The aim here is to find the pressure at which BaSrZrHfO6 (P2/m) has a density of 6.81 g/cm³, to within 0.02 g/cm³. The runs were done with PBE in the unnamed plane-wave code. Calculations are available only at the following settings: 0, 2, 4, 6 and 8 GPa.

The first run, at 8 GPa, gives 7.05 g/cm³.
The value so far is too high. Since pressure raises the density, the next setting to try is 4 GPa, which gives 6.89 g/cm³.
A straight line through the last two runs reaches the target at about 2.0 GPa. The nearest available setting is 2 GPa, which gives 6.80 g/cm³.
That meets the target within the tolerance, which ends the search after three runs.